We look for a crystal among 9 crystals that contain aluminium whose elastic constant C12 is 139.42 GPa, to within 6.00 GPa. Each candidate is calculated separately with MACE-MPA-0+D3(BJ), using MACE 0.3.16. Earlier calculations already give the mean nearest-neighbour distance for every candidate. These values are collected in the following table.

```
candidate       structure  mean nearest-neighbour distance (Å)
AlInO3                R3m                               1.9908
Al4SbAsP2             R3m                               2.4021
AlO                I4/mmm                               1.9137
Lu2AlGaO6           P-6m2                               1.9590
Y2Sc2AlN5            R-3m                               2.2531
HfZnAl2O6           P-3m1                               1.8962
LaScAl2O6          P4/mmm                               1.9851
Al6In2Te2Se3S3       P3m1                               2.5166
Al4InSb4P             I-4                               2.5306
```

Earlier results for crystals that contain aluminium show that those with a larger mean nearest-neighbour distance mostly have a lower elastic constant C12. This guides the choice of the next candidate.

Run 1: AlInO3, which gives 201.27 GPa. We are above the target and go to a larger mean nearest-neighbour distance: the calculation for Al4SbAsP2, with a mean nearest-neighbour distance of 2.4021 Å, yields 62.50 GPa. We are below the target and go to a smaller mean nearest-neighbour distance: the calculation for Y2Sc2AlN5, with a mean nearest-neighbour distance of 2.2531 Å, yields 111.02 GPa. At this point the protocol stops. The rule we followed, together with the results collected so far, places the mean nearest-neighbour distance of the wanted crystal between 1.9908 Å and 2.2531 Å. No candidate that remains untried has a mean nearest-neighbour distance in that interval. The nearest value we obtained was 111.02 GPa, for Y2Sc2AlN5.